This search asks which of 13 crystals that contain aluminium reaches an effective electron mass of 0.462 mₑ, with a tolerance of 0.020 mₑ. The calculations use r2SCAN in VASP 6.6.1 and treat the candidates one by one. Earlier calculations have already provided the band gap for every candidate, as shown in the table below.

| candidate | structure | band gap (eV) |
|---|---|---|
| SrZrAl2O6 | R32 | 3.95 |
| Al3B3SbP2N3 | P31m | 0.88 |
| AlB2As3 | Imm2 | 0.82 |
| ScAl2InN4 | P4/mmm | 0.83 |
| YScAl2N4 | Cm | 1.45 |
| Al4PN3 | Cm | 0.80 |
| Al5SbAs5P | Cm | 0.37 |
| AlGa2SbAs2 | Imm2 | 0.84 |
| ScAlIn2N4 | C2/m | 2.02 |
| LaAlAg2O4 | C2/m | 1.79 |
| Al2CS | P-4m2 | 0.80 |
| Sc3AlIn3N7 | Cm | 1.73 |
| La3AlO6 | Cm | 3.51 |

A helpful pattern comes from earlier results for crystals that contain aluminium: when the band gap is larger, the effective electron mass is mostly larger too. We use this to decide where to look.

1. A first calculation for Al5SbAs5P gives 0.336 mₑ.
2. The result is too low. Following our rule, we turn to Al4PN3, which has a larger band gap of 0.80 eV, and obtain 0.285 mₑ.
3. The result for Al4PN3 has moved away from the target, against our rule of thumb, which shows that the band gap is not all that matters. We continue the search from here. Since the result is too low, the next candidate should have a larger band gap. YScAl2N4, at 1.45 eV, gives 0.399 mₑ.
4. Estimate by straight line: band gap ≈ 1.81 eV. Next LaAlAg2O4 (1.79 eV): 0.458 mₑ.

This crystal therefore meets the target of 0.462 mₑ within the tolerance, and the search stops after four runs.